Worked exercise: searching crystals of space group P3m1 for a given minimum direct gap

Exercise: search 12 crystals of space group P3m1 for a minimum direct gap of 3.137 eV. The tolerance is 0.100 eV. We calculate one candidate at a time with HSEsol in VASP. The geometries used here come from an earlier relaxation with PBEsol.

The following table lists the mean atomic mass of each candidate, which is known beforehand.

```
candidate    mean atomic mass (u)
Zn6Se5S                        68
SiC                            20
MgZn3S4                        44
Sc2AlGa3N6                     34
Cd6TeSeS4                      84
MgZn2Cd3Te6                   105
Mg3Te2Se                       68
LaScO3                         46
MgPbSeS                        86
GaInN2                         53
La3ScO6                        56
Al3AsP2                        36
```

We can use a trend found in earlier results for crystals of space group P3m1. In these crystals, the minimum direct gap is mostly smaller where the mean atomic mass is higher. That guides our choice. A first calculation for GaInN2 yields a minimum direct gap of 1.381 eV. We are below the target. We therefore move to a lower mean atomic mass. The candidate SiC has 20 u and gives 3.863 eV. A straight line through the last two results puts the target at a mean atomic mass of about 30 u. Of the remaining crystals, Sc2AlGa3N6 comes nearest, with 34 u. It gives 3.075 eV. The value matches the target within the tolerance. This crystal is the one sought, found after three runs.